PBEsol calculations in VASP locate the share of S replaced by Se that gives NaCu4S4 (P-3m1) a lattice parameter a of 3.943 Å, within 0.009 Å. We can run calculations only at 0, 25, 50, 75 and 100 %.

The first run, at 75 %, gives 3.902 Å. The value falls short of the target. A single run gives no direction, so we try 50 % next and get 3.849 Å. The linear estimate from the last two runs puts the target near 94 %. We run the closest setting, 100 %, and get 3.946 Å. That result meets the tolerance, and the search ends after three runs.